Using GPAW with PBEsol, we calculate the density of one candidate at a time until one of the 17 crystals that contain silicon comes within 0.30 g/cm³ of 8.89 g/cm³.

Here are the candidates together with their known mean atomic mass.

```
candidate     structure  mean atomic mass (u)
Pt6SiGe2          P-62m                149.31
TiCoSi            P-62m                 44.96
CeYCu4Si2Ge2       P4mm                 68.46
Si5Ge              P2/m                 35.51
SiGeO4             P6_3                 27.45
Si7Sn              C2/m                 39.41
Fe3Rh3SiGe2         P-6                 72.18
Si3Ge3N8             Pm                 29.59
Ti3Co3Si2Ge         P-6                 49.91
Ti5SiC6            P31m                 28.29
Be2Si2AsP3           Pm                 30.25
SiGe2            I4/mmm                 57.78
V6SiGe             Pm-3                 50.80
Si2As2O          Cmc2_1                 44.40
Si11C              P3m1                 26.75
Ni2Pt2Si3Ge          Pm                 83.05
SiSn2Pb            P3m1                118.18
```

The search is guided by a trend seen in earlier results for crystals that contain silicon, where a higher mean atomic mass mostly goes with a higher density. We start with Ti3Co3Si2Ge. Its density is 6.46 g/cm³. Too low. We therefore choose Fe3Rh3SiGe2, with a higher mean atomic mass of 72.18 u, and obtain 8.83 g/cm³. That is within the tolerance, so this crystal is the one we wanted.